To identify which of 11 sheets that contain selenium has a minimum direct gap of 0.87 eV within 0.04 eV, we compute the minimum direct gap of individual candidates sequentially with PBE+D3(BJ) in the unnamed plane-wave code. Earlier calculations provide the mean nearest-neighbour distance for every candidate, as summarised in the following table.

| candidate | form | mean nearest-neighbour distance (Å) |
|---|---|---|
| In6Te2Se3S | 2 layers | 2.6571 |
| Hg3AsSe3SI | single layer | 2.5213 |
| Zr2HfSe6 | 2 layers | 2.6747 |
| Ga3In3Te4Se2 | single layer | 2.6265 |
| WSeS | parallel, S over W | 2.4535 |
| PtSe2 | 2 layers | 2.5177 |
| InBiSe3 | 3 layers | 2.7990 |
| BiSbSe3 | parallel, Se over a deeper Se | 2.8618 |
| Al2GaInTeSe3 | single layer | 2.4985 |
| W3Se2S4 | 2 layers | 2.4351 |
| Ga3SeS2 | 2 layers | 2.3683 |

Earlier results for sheets that contain selenium show that those with a larger mean nearest-neighbour distance mostly have a smaller minimum direct gap. This tendency guides the choice of candidates.

For the first candidate, Zr2HfSe6, the calculation yields 1.13 eV. The value lies above the target. The next candidate, InBiSe3, has a larger mean nearest-neighbour distance of 2.7990 Å and gives 0.89 eV. This crystal is therefore the one sought, and the search ends after two runs.